Among 14 crystals that contain selenium, one with a longitudinal speed of sound of 3.623 km/s (tolerance 0.050 km/s) is sought. The longitudinal speed of sound is calculated candidate by candidate using PBEsol in the unnamed plane-wave code. Previously calculated values of the volume per atom are as follows for each candidate.

```
candidate,volume per atom (Å³)
Li2HgSiSe4 (I-42m),23.51
ZnCu2GeSe4 (I-42m),21.40
NaLiGa2Se4 (C222_1),25.47
BaSeO3 (P2_1/m),17.03
CaLa2Se4 (I-42d),25.25
YBiSeO2 (Cmcm),17.59
Ge8Te4SeS3 (R-3m),22.59
Al3AgAs2Se2 (P-4m2),23.50
Zn2Cd2Te3Se (P3m1),29.52
AlGaCu2Te2Se2 (C2),24.03
LiGa2AgSe4 (I-4),23.62
CdHg2SeS2 (Cmc2_1),26.24
Mg2Be2TeSe3 (R3m),22.74
MgAg2SnSe4 (I-42m),26.75
```

Candidates are picked using a trend seen in earlier results for crystals that contain selenium, where a larger volume per atom mostly goes with a lower longitudinal speed of sound. The first candidate is AlGaCu2Te2Se2, with a longitudinal speed of sound of 4.259 km/s. Too high, so MgAg2SnSe4 is chosen next for its larger volume per atom of 26.75 Å³. Its result is 3.619 km/s. The search is complete after two runs, as this is the crystal sought.